Here the biaxial strain in the (001) plane is varied until the minimum direct gap of Sc4AlN5 (Immm) comes to 1.30 eV, allowing 0.01 eV either way. Each run is an r2SCAN calculation in the unnamed code. Of all the settings one might want, only 0, +1.5, +3 and +4.5 % can actually be computed.

At 0 % the result is 1.18 eV. The first run used a setting at one end of the range, and its value came out too low. That leaves only the settings on one side, so the next run uses +1.5 %. It gives 1.23 eV. Fitting a straight line to the last two runs gives roughly +3.6 %. Taking the nearest available setting, +3 %, the result is 1.27 eV. The linear estimate from the last two runs is about +4.1 %. The nearest setting I can use is +4.5 %, and it gives 1.30 eV. At +4.5 % the result, 1.30 eV, is close enough to 1.30 eV, so the search ends after four runs.